Objective: identify which of 11 crystals of space group R-3m that contain selenium has a lattice thermal conductivity at 300 K of 4.0 W/(m K), within 0.1 W/(m K). The lattice thermal conductivity at 300 K is calculated for one candidate at a time with PBEsol in VASP 6.6.1.

Values of transverse speed of sound for all candidates are available from earlier calculations and are given in the table.

```
candidate  transverse speed of sound (km/s)
MgCdSe2                                 2.5
YTlSe2                                  2.0
NaYSe2                                  2.4
CsScSe2                                 2.3
CsYSe2                                  2.1
RbLaSe2                                 2.0
KYSe2                                   2.4
Mg2SeS                                  3.7
RbBiSe2                                 1.8
CsLaSe2                                 1.9
RbLuSe2                                 2.1
```

Selection rule, valid for crystals of space group R-3m that contain selenium: a higher transverse speed of sound mostly indicates a higher lattice thermal conductivity at 300 K, according to earlier results.

1. The search begins with CsLaSe2, which gives 1.9 W/(m K).
2. Since the value falls short of the target, the search moves to a higher transverse speed of sound. NaYSe2, at 2.4 km/s, gives 4.0 W/(m K).

This crystal meets the criterion, which concludes the search.